Biaxial strain in the (11-20) plane as a control parameter for the in-plane stress of MoSe2 (P6_3/mmc)

At which biaxial strain in the (11-20) plane does the in-plane stress of MoSe2 (P6_3/mmc) come to -3.9 GPa, within 0.5 GPa? This is determined from LDA calculations carried out in SIESTA 5.4.2. Calculations can be carried out only at -3, -1.5, +1.5 and +3 %.

The initial run is made at +1.5 % and yields 1.8 GPa.

The current value is too high. It is known that more stretching needs more tensile stress. The search therefore moves to -3 %, which yields -5.0 GPa.

The target is enclosed by the runs at -3 % and +1.5 %. A run at -1.5 %, which lies between them, gives -2.3 GPa.

Between -3 % and -1.5 %, two neighbouring settings, the result passes through the target value of -3.9 GPa, yet neither setting gives a result within the tolerance. -3 % is the closer of the two, with -5.0 GPa. By linear interpolation, the target would be reached at about -2.4 %.

The table below lists every run from the preceding description, ordered by time of execution.

| strain (%) | in-plane stress (GPa) |
|---|---|
| 1.5 | 1.8 |
| -3 | -5.0 |
| -1.5 | -2.3 |